The minimum direct gap of HfNF (half-Heusler) is to be brought to 4.614 eV, within 0.009 eV, by adjusting the thickness of a film with (110) faces. Each run is an HSE06@PBE calculation in GPAW. The crystal structures had previously been relaxed with PBEsol. Calculations are available at the following settings only: 5.4, 9.1, 12.7 and 16.3 Å.

The search begins at 12.7 Å, which gives 4.588 eV. This is too low, and a single run cannot show which way to move, so a second run is made at 9.1 Å. It gives 4.512 eV. The previous step led away from the target. Reversing direction, a run at 16.3 Å yields 4.611 eV. That result lies within the tolerance, and the search is complete.